Adjusting the thickness of a film with (100) faces to set the minimum direct gap of RbTlO (P4/nmm)

Calculations with HSE06@PBE in GPAW were made to find at which thickness of a film with (100) faces the minimum direct gap of RbTlO (P4/nmm) would come to 1.95 eV, with a tolerance of 0.03 eV. Relaxation of the crystal structures had been carried out earlier, with PBEsol. Only the settings 5.1, 7.6, 10.2 and 12.7 Å were open to calculation.

The value obtained in the first run, at 5.1 Å, was 2.40 eV. The first run used the extreme setting at one end of the available range, and its value was already too high. Only settings on one side of it could therefore bring the value down, and the next run used 10.2 Å, which gave 1.95 eV. The result was therefore close enough to the target of 1.95 eV, and no further runs were made.